Which pressure gives TiAlW (P-6m2) the wanted mean nearest-neighbour distance

The task is to find the pressure that brings the mean nearest-neighbour distance of TiAlW (P-6m2) to 2.608 Å within 0.002 Å. I use PET-OMat-S in UPET for each run. I can only carry out calculations at 0, 2.5, 5 and 7.5 GPa and at no other setting.

I start at 0 GPa, which gives 2.648 Å. The result is too high. I know that pressure usually brings the atoms closer together, so the next setting is 5 GPa. It gives 2.622 Å. The straight line through the last two runs crosses the target at about 7.7 GPa. I therefore calculate at 7.5 GPa, the nearest setting, which yields 2.608 Å. This satisfies the tolerance, so no further run is needed.